## Search for a target minimum direct gap among crystals that contain molybdenum

Out of 13 crystals that contain molybdenum, the search looks for one with a minimum direct gap of 1.339 eV ± 0.030 eV. Each candidate is calculated in turn with PBEsol in FLEUR. All calculations start from structures previously relaxed with PBE+D3(BJ).

The candidates and their known mean atomic mass are as follows.

| candidate | structure | mean atomic mass (u) |
|---|---|---|
| MoS2 | P6_3/mmc | 53.36 |
| Mo2Se3S | P3m1 | 76.81 |
| MoSe2 | R3m | 84.63 |
| WMoS4 | P-3m1 | 68.01 |
| Mo2SeS3 | P3m1 | 61.18 |
| WMoTe2Se2 | P-6m2 | 115.49 |
| MoTeSe | P6_3mc | 100.84 |
| WMo3S8 | P-6m2 | 60.68 |
| WMoSe4 | P-6m2 | 99.28 |
| Mo2Te3Se | P3m1 | 108.95 |
| WMoO4 | P-6m2 | 57.30 |
| MoS2 | R3m | 53.36 |
| Mo2TeSe2S | P3m1 | 84.92 |

The search draws on a tendency seen in earlier results for crystals that contain molybdenum, where those with a higher mean atomic mass mostly have a smaller minimum direct gap.

1. The search starts with MoS2 (P6_3/mmc), which gives 1.700 eV.
2. The value is above the target. Next comes a crystal with a higher mean atomic mass: WMoS4, at 68.01 u. Its result is 1.531 eV.
3. The straight line through the two most recent results reaches the target at a mean atomic mass of about 84.65 u. MoSe2, whose mean atomic mass of 84.63 u is nearest, yields 1.542 eV.
4. Contrary to the tendency assumed, MoSe2 gives a result further from the target. Other factors besides the mean atomic mass evidently play a part. To bring the result down, a crystal with a higher mean atomic mass is chosen, namely WMoSe4 at 99.28 u, and it yields 1.336 eV.

With this result the target of 1.339 eV is met within the tolerance, and this crystal is therefore the answer.